# Lattice parameter c of Cs2SnPbBr3Cl3 (Pm) as a function of pressure

We search for the pressure that brings the lattice parameter c of Cs2SnPbBr3Cl3 (Pm) to 7.65 Å within 0.05 Å, using PBE+D3(BJ) in VASP. The available runs cover 0, 1.5, 3 and 4.5 GPa and no settings in between.

Starting at 0 GPa, the result is 7.84 Å.
The current result is too high, and pressure usually shortens the lattice parameters. The search therefore tries 1.5 GPa next and obtains 7.65 Å.
The result lies within the tolerance, which ends the search after two runs.